Here the task is to tune the strain along [001] under uniaxial stress until the density of states near the Fermi level of Nb5Co4W (P4/mmm) is 1.14 states/eV per atom, within 0.01 states/eV per atom. The runs are done with PBEsol in the unnamed code. The available runs cover -0.75, 0, +0.75 and +1.5 %, and no other settings.

The calculation at 0 % comes out at 1.11 states/eV per atom.

Too low so far. Since one run says nothing about the direction, we add a run at +1.5 %. It gives 1.18 states/eV per atom.

Drawing a straight line through the last two results, we expect the target at about +0.64 %. We run at the closest available setting, +0.75 %, and get 1.14 states/eV per atom.

That is close enough to the target of 1.14 states/eV per atom, and we stop after three runs.

The table gives the complete set of runs described above, from first to last.

```
strain (%)	DOS within 0.2 eV of the Fermi level (states/eV per atom)
0	1.11
1.5	1.18
0.75	1.14
```